The question is which pressure brings the Fermi velocity of Ag (R-3m) to 12.908 ×10⁵ m/s, within 0.006 ×10⁵ m/s. It is answered by WC calculations carried out with ABINIT 10.8.3. The calculations used crystal structures relaxed with r2SCAN. Runs are available at 0, 2, 4 and 8 GPa and at no intermediate or further settings.

A first run at 2 GPa results in 12.927 ×10⁵ m/s. This is too high. Since one run does not show which direction to go, a second run is made at 4 GPa. It gives 12.956 ×10⁵ m/s. Drawing a straight line through the last two points puts the target near 0.7 GPa. The run at 0 GPa, the nearest available setting, gives 12.906 ×10⁵ m/s. This meets the target within the tolerance. The search stops here, with three runs made in total.